# Screening crystals of space group P-43m for a target maximum zone-centre phonon frequency without LO shift

My aim is a crystal among 8 crystals of space group P-43m with a maximum zone-centre phonon frequency without LO shift of 275 cm⁻¹, give or take 5 cm⁻¹. I run PBEsol+D3 calculations in SIESTA for one candidate after another.

I start from earlier calculations, which give the volume per atom for every candidate:

| candidate | volume per atom (Å³) |
|---|---|
| Si5C3 | 12.55 |
| Mg4TeSe3 | 27.59 |
| Cd4TeSe3 | 28.95 |
| Na3CaLuSe4 | 28.62 |
| BaNa3LuSe4 | 31.47 |
| Zn4TeSe3 | 23.60 |
| Na3LuCdSe4 | 27.26 |
| Hg4TeSe3 | 29.48 |

Earlier results for crystals of space group P-43m indicate that the maximum zone-centre phonon frequency without LO shift tends to be lower when the volume per atom is larger, so I chose candidates with this in mind. The first candidate is Cd4TeSe3, with a maximum zone-centre phonon frequency without LO shift of 199 cm⁻¹. The value is too low. So the next pick is Na3LuCdSe4, whose volume per atom is smaller, at 27.26 Å³. It gives 272 cm⁻¹. I therefore ended the search here, since this is the crystal I set out to find.